I searched 12 crystals of three elements for a heat capacity at 300 K of 21.2 J/(K·mol of atoms), with a tolerance of 0.2 J/(K·mol of atoms), calculating one candidate at a time with PBEsol in VASP 6.6.1. Earlier calculations give the mean nearest-neighbour distance of each candidate, listed in the table below.

```
candidate              mean nearest-neighbour distance (Å)
Al3InP4 (P-43m)                                     2.3951
KTcO4 (I4_1/a)                                      1.8901
LaSc3As4 (Pm-3m)                                    2.8163
AlIn3P4 (P3m1)                                      2.4734
YScS2 (P4/mmm)                                      2.6626
CuAgI2 (P-4m2)                                      2.6366
Ni2AgSn (Heusler)                                   2.6359
ZnHg3Se4 (P-43m)                                    2.5349
CaAuAs (half-Heusler)                               2.8092
ScAuGe (half-Heusler)                               2.6846
Ga3InAs4 (P-43m)                                    2.4834
Al2NiCu (Heusler)                                   2.5150
```

Earlier results for crystals of three elements suggest that the heat capacity at 300 K is mostly higher when the mean nearest-neighbour distance is larger. That guided my choice.

1. I started with ZnHg3Se4, which gives 24.2 J/(K·mol of atoms).
2. With the value too high, the next candidate is KTcO4, with a smaller mean nearest-neighbour distance (1.8901 Å). It yields 20.3 J/(K·mol of atoms).
3. To bring the value up, Al3InP4 is chosen for its larger mean nearest-neighbour distance (2.3951 Å). Result: 21.2 J/(K·mol of atoms).

That matches 21.2 J/(K·mol of atoms), so this is the crystal I was after, found in three runs.